At which share of Si replaced by Ge does the formation energy of ZrHfCo4Si4 (Cmmm) reach −0.5400 eV/atom, within 0.0200 eV/atom? I answer this with MACE-MPA-0 calculations in MACE. You can choose among 0, 25, 50, 75 and 100 %, since these are the settings at which runs can be done.

The first calculation is at 25 %. It gives −0.7018 eV/atom. Since the result is too low and one run shows no direction, I add a run at 50 %. It gives −0.6179 eV/atom. According to a linear estimate from the last two runs, about 73 % should hit the target. The nearest available choice is 75 %. It yields −0.5347 eV/atom. At 75 % I get −0.5347 eV/atom, which meets the target of −0.5400 eV/atom. The search took three runs.